## Biaxial strain in the (001) plane and the band gap of TiSi2O6 (C2)

We seek the biaxial strain in the (001) plane at which TiSi2O6 (C2) has a band gap of 6.91 eV, within 0.01 eV. The answer comes from PBE0 calculations in VASP. A separate relaxation with PBEsol gave the crystal structures used here. Only the settings -2.4, -1.6, -0.8 and 0 % are available for runs.

The search begins at 0 %, with a result of 6.81 eV.

The search started from an extreme setting. That run gave a value that was too low. All remaining settings therefore lie on one side. The next choice was −1.6 %, which gave 6.88 eV.

The last two runs suggest, on a straight line, about −2.29 %. So the next run is at −2.4 %, the nearest setting. It gives 6.91 eV.

This matches the target within the tolerance, so the search ends after three runs.